For W4MoN5 (P-6m2), we want the strain along [0001] under uniaxial stress that gives a volume per atom of 10.167 Å³ within 0.006 Å³. Calculations with PBEsol in Quantum ESPRESSO settle this. Runs are possible only at the following settings: 0, +1, +2 and +3 %.

At 0 %, the first result is 10.046 Å³. So far the result is too low, and stretching a crystal usually gives it more volume. That points to +1 % as the next setting. It gives 10.087 Å³. A straight line through the last two runs reaches the target at about +3.0 %. The nearest available setting is +3 %, which gives 10.171 Å³. This is within the tolerance, so the search ends here.